Target basal-plane phonon-limited resistivity at 300 K in crystals of space group P3m1

Task: find which of 11 crystals of space group P3m1 has a basal-plane phonon-limited resistivity at 300 K of 50 μΩ cm, within 1 μΩ cm. Basal-plane phonon-limited resistivity at 300 K calculated one candidate at a time with PBEsol in the unnamed plane-wave code. Earlier calculations give the following Drude plasma energy for the candidates.

```json
[
  {"candidate": "TaNbMo", "Drude plasma energy (eV)": 7.598},
  {"candidate": "In3AsN2", "Drude plasma energy (eV)": 2.312},
  {"candidate": "HfMoCO", "Drude plasma energy (eV)": 2.469},
  {"candidate": "AlCuAgIr", "Drude plasma energy (eV)": 6.194},
  {"candidate": "NbAlPC", "Drude plasma energy (eV)": 4.269},
  {"candidate": "CuAgRhIr", "Drude plasma energy (eV)": 5.781},
  {"candidate": "TaWN", "Drude plasma energy (eV)": 7.300},
  {"candidate": "Ta2NbVC2", "Drude plasma energy (eV)": 2.497},
  {"candidate": "Ta2V2CN", "Drude plasma energy (eV)": 4.168},
  {"candidate": "Al2CuPt", "Drude plasma energy (eV)": 6.439},
  {"candidate": "InCuPd2", "Drude plasma energy (eV)": 5.511}
]
```

Previous results for crystals of space group P3m1: higher Drude plasma energy, mostly lower basal-plane phonon-limited resistivity at 300 K. Used to order the candidates. Began with TaWN, which gives 41 μΩ cm. To bring the result up, AlCuAgIr is calculated next, with a lower Drude plasma energy of 6.194 eV. It gives 11 μΩ cm. Against the heuristic: AlCuAgIr is further from the target. Drude plasma energy is not all that counts. Continuing. To bring the result up, In3AsN2 is calculated next, with a lower Drude plasma energy of 2.312 eV. It gives 50 μΩ cm. That meets the target of 50 μΩ cm, so this crystal is the one looked for. Stopped after three runs.